The aim is to find, among 10 crystals that contain cadmium, one with an elastic constant C13 of 54 GPa, within 1 GPa. Candidates are calculated one at a time with PBE in VASP. Each candidate's mean nearest-neighbour distance, known from earlier calculations, is given in the following table.

```
candidate,mean nearest-neighbour distance (Å)
CdPbSe2 (R-3m),2.94
CdPb2Se3 (P-3m1),3.00
Cd2TeSe (P-4m2),2.75
MgZnCdS3 (P3m1),2.43
MgCd4Se5 (R3m),2.66
ZnCd2HgS4 (P3m1),2.49
MgZn6CdS8 (P-42m),2.38
CsCdIBr2 (P4/mmm),3.10
Cd2SeS (P-4m2),2.61
InCd (WC type),3.26
```

The choice is guided by earlier results for crystals that contain cadmium: those with a larger mean nearest-neighbour distance mostly have a lower elastic constant C13.

For the first candidate, MgCd4Se5, the result is 30 GPa. Too low. Next comes MgZn6CdS8, whose mean nearest-neighbour distance is smaller at 2.38 Å, and it gives 54 GPa. The search is complete, since this crystal's result is within the tolerance.